Selecting a crystal from crystals that contain tellurium by its bulk modulus

The question in this part is which of 10 crystals that contain tellurium has a bulk modulus of 50.93 GPa, within 0.70 GPa, where the bulk modulus is calculated for one candidate at a time with PBE+D4 in CP2K. From earlier calculations, the formation energy is available for every candidate, as shown in the following table.

| candidate | structure | formation energy (eV/atom) |
|---|---|---|
| CdHgTeS | Pmm2 | −0.3198 |
| Bi2Sb2Te3Se3 | Pm | −0.2563 |
| Ga2TeSe | P-6m2 | −0.4559 |
| K3SbTe4 | I-43m | −0.5871 |
| As2Te2Se | R-3m | −0.0794 |
| As2Te2Se | R3m | −0.0406 |
| In4TeSe2S | P3m1 | −0.4582 |
| CdTe | zinc blende | −0.3658 |
| AlGaTeSe | P3m1 | −0.4845 |
| Al4TeSe2S | P3m1 | −0.6162 |

Earlier results for crystals that contain tellurium show that those with a higher formation energy mostly also have a higher bulk modulus, and this trend was used to guide the choice of candidates.

The first calculation was done for CdTe, and the result is 39.61 GPa.

This is too low, so the next candidate should have a higher formation energy: As2Te2Se (R-3m), with a formation energy of −0.0794 eV/atom, which gives 44.02 GPa.

Since the result is too low, I chose a crystal with a higher formation energy next, namely As2Te2Se (R3m) (−0.0406 eV/atom), and it gives 50.66 GPa.

Since this result lies within the tolerance, this crystal is the one being looked for, and the search was complete after three runs.